At which biaxial strain in the (010) plane does the in-plane stress of Sb4Te3Se3 (Pmn2_1) reach -0.270 GPa, within 0.050 GPa? Runs with PET-MAD-S 1.6+D3(BJ) in UPET 0.3.1 answer this. The available settings are -1, -0.5, +0.5 and +1 %. No other setting can be run.

A first run at +0.5 % yields 0.231 GPa. It is known that more stretching needs more tensile stress. Because the current value is too high, the next run used -1 % and obtained -0.532 GPa. By a straight line through the last two runs, the target lies at about -0.48 %. Taking the nearest setting, -0.5 %, the result is -0.275 GPa. That result is within the tolerance, and the search stops after three runs.